The objective was a volume per atom of 10.47 Å³ (tolerance 0.30 Å³) for BP (rock salt), adjusted through the share of P replaced by N. Runs were done in tblite 0.8.0 with GFN1-xTB. The available runs covered 0, 25, 50, 75 and 100 %, and nothing in between or beyond.

A first calculation at 25 % returned 9.45 Å³. This was too low. With only one run, the direction was not yet known, so a second run was made at 0 %. It gave 10.60 Å³. The tolerance was met, and the search ended here.